Finding the biaxial strain in the (0001) plane at which Al3In3As5P (P3m1) reaches the wanted volume per atom

Using LDA in VASP, we search for the biaxial strain in the (0001) plane at which the volume per atom of Al3In3As5P (P3m1) equals 25.0 Å³ within 0.1 Å³. At present, runs can be done only at -3, -1.5, 0, +1.5 and +3 %.

The first run, at 0 %, gives 24.5 Å³. So far the result is too low, and stretching a crystal usually gives it more volume. The search therefore moves to +3 %, giving 25.5 Å³. A linear estimate from the last two runs puts the target near +1.5 %. We run at +1.5 %, the closest available setting, and get 25.0 Å³. The result meets the target of 25.0 Å³ within tolerance, and the search is complete.